The aim is to find which of 12 crystals of space group Pm has a maximum zone-centre phonon frequency without LO shift of 794.6 cm⁻¹, to within 20.0 cm⁻¹. The maximum zone-centre phonon frequency without LO shift is calculated with PET-MAD-S 1.6 in UPET, one candidate at a time.

Earlier calculations provide the bulk modulus of every candidate, as listed in the following table.

```
candidate   bulk modulus (GPa)
ZrSn2N4                    100
HfTiIr2Si4                 127
Y2GaBP4                     85
ScAl4Ga3N8                 190
Ti3MoSi4                   156
TaNb3Si3Ge                 166
GaAuAsP                     74
ZrSi5Ge4C2                  92
CuAg5Bi2                    72
ZrTi3Si4                   135
Mg2ZnCdSe4                  51
Al4SbAs2P                   65
```

Earlier results for crystals of space group Pm show that those with a higher bulk modulus mostly have a higher maximum zone-centre phonon frequency without LO shift. This trend, which holds for crystals of space group Pm, guides the choice of candidates. The first calculation, for Al4SbAs2P, yields 396.8 cm⁻¹. Too low, so the search moves to a higher bulk modulus. ZrTi3Si4, at 135 GPa, yields 437.2 cm⁻¹. That falls short, so the next candidate is ScAl4Ga3N8, with a higher bulk modulus of 190 GPa. The calculation gives 789.3 cm⁻¹. This is the crystal sought, as its value is close enough to 794.6 cm⁻¹.